Using LDA in GPAW, we calculate the minimum direct gap of 13 crystals of space group Cm that contain arsenic one by one until one reaches 0.222 eV, within 0.050 eV. All structures were first relaxed with r2SCAN. Only then were the listed properties calculated, with a different method. Before the search begins, the mean atomic mass is already available for every candidate, as shown below.

| candidate | mean atomic mass (u) |
|---|---|
| AlGa2As3 | 65.2 |
| Al2Ga2AsP3 | 45.2 |
| Al4In2Sb3As3 | 77.3 |
| Al3In2As4P | 64.1 |
| GaAlAs2 | 61.6 |
| AlGaIn3As3P2 | 72.8 |
| Al6Sb5As | 70.5 |
| Ga2InAsP2 | 65.2 |
| Al4As3P | 45.5 |
| Al3SbAs2 | 58.8 |
| Al6SbAs2P3 | 43.9 |
| Ga3AsP2 | 57.7 |
| Ga4As3P | 66.8 |

For crystals of space group Cm that contain arsenic, previous results suggest a simple guide: where the mean atomic mass is higher, the minimum direct gap is mostly smaller. The candidates are picked with this in mind.

1. The search starts with Ga3AsP2, which gives 0.972 eV.
2. Because this is too high, we try Al4In2Sb3As3, which has a higher mean atomic mass (77.3 u), and obtain 0.200 eV.

This crystal meets the target of 0.222 eV, and the search stops after two runs.